Finding a crystal with a given formation energy among crystals that contain cobalt

This page records a search among 12 crystals that contain cobalt for a formation energy of 0.091 eV/atom, with a tolerance of 0.020 eV/atom. Each candidate is calculated in turn with PBEsol in VASP.

The table below gives the mean atomic mass of each candidate, which is already known.

| candidate | structure | mean atomic mass (u) |
|---|---|---|
| Cr3CoAs4 | P2/m | 64.33 |
| Co7Ir | P-6m2 | 75.59 |
| TiNbCo4 | Pmma | 62.75 |
| Co2Ni2Ru | R-3m | 67.26 |
| CoCuAg2Sn2 | Immm | 95.94 |
| Al4Co2Ni | Cm | 40.64 |
| TiTa2NbCo8 | P3m1 | 81.18 |
| MgCoO2 | Pmn2_1 | 28.81 |
| CoMo3 | Pm-3n | 86.70 |
| CoIr3 | Pmmm | 158.90 |
| Al4CdCo | Pmma | 46.55 |
| Co2NiSiGe2 | P3m1 | 58.32 |

For crystals that contain cobalt, previous results suggest that the formation energy is usually higher when the mean atomic mass is higher. This steers the search.

For TiNbCo4, the first candidate, the calculated formation energy is −0.274 eV/atom.

The result is too low. Choosing a higher mean atomic mass, we take CoMo3, whose mean atomic mass is 86.70 u, and get 0.059 eV/atom.

From a straight line through the last two results, the mean atomic mass we want is about 89.00 u. The nearest remaining candidate is CoCuAg2Sn2 (95.94 u), giving 0.089 eV/atom.

This crystal is the one sought, which ends the search after three runs.